**Exercise: finding a wanted maximum gap near the Fermi level among point defects in crystals that contain tin**

We are given 8 point defects in crystals that contain tin. We look for one whose maximum gap near the Fermi level equals 1.82 eV to within 0.07 eV. Each candidate is calculated separately with GFN1-xTB in tblite. For each candidate, the distance to the site's neighbours is known from earlier work. We list them here.

| candidate | crystal structure | defect | mean distance to neighbours (Å) |
|---|---|---|---|
| Si4Ge5Sn | Cm | As-doped, cell of 30 atoms | 2.5186 |
| Si7Ge8Sn | Cm | Al-doped, cell of 32 atoms | 2.4901 |
| Si4SnC5 | I-4m2 | As-doped, cell of 50 atoms | 2.2729 |
| Si5SnN8 | Pm | 12.5% O | 1.6829 |
| Si3SnC4 | P-43m | Bi-doped, cell of 64 atoms | 2.1637 |
| Si7SnC8 | F-43m | Sb-doped, cell of 32 atoms | 2.1310 |
| Si5SnC6 | Cm | Al-doped, cell of 24 atoms | 2.0345 |
| Si5Ge6Sn | C2 | Sb-doped, cell of 48 atoms | 2.6691 |

We can use a trend found in earlier results for point defects in crystals that contain tin. In these crystals, the maximum gap near the Fermi level is mostly smaller where the distance to the site's neighbours is larger. That guides our choice.

The first candidate is Al-doped Si5SnC6. Its maximum gap near the Fermi level comes out as 2.63 eV.

That value is too high. A larger distance to the site's neighbours should help, so we try As-doped Si4SnC5 (2.2729 Å). The result is 1.79 eV.

This is within the tolerance. So this crystal is the one we were looking for.